Using VASP with PBEsol, we determined which strain along [010] under uniaxial stress brings the volume per atom of ZrTiO4 (Pmma) to 12.725 Å³, allowing a deviation of 0.005 Å³. Runs are available at -1.5, -0.75, 0, +0.75 and +1.5 % and at no other settings.

The first run, at +1.5 %, gives 12.831 Å³. The current value is too high. As stretching a crystal usually gives it more volume, the appropriate next setting is 0 %, and this yields 12.772 Å³.

The last two values, joined by a straight line, point to about −1.19 %. Since −1.5 % is the closest available setting, it was used next and gives 12.724 Å³. With the target of 12.725 Å³ now matched within the tolerance, the search ends after three runs.